# Adjusting the volume per atom of Cu3Ag3Sn2 (Pmm2) by biaxial strain in the (100) plane

We want to find the biaxial strain in the (100) plane at which the volume per atom of Cu3Ag3Sn2 (Pmm2) comes to 15.356 Å³, to within 0.020 Å³, and use LDA calculations in the unnamed code for this purpose. Runs exist for -1.5, -0.75, 0, +0.75 and +1.5 % and for no other settings, so the question has to be answered on this grid.

At 0 %, the starting point, the result is 15.562 Å³. As stretching a crystal usually gives it more volume, and the present value is too high, the search moves towards −1.5 %. With this setting we obtain 15.368 Å³. This result is close enough to the target of 15.356 Å³, and the search stops after two runs.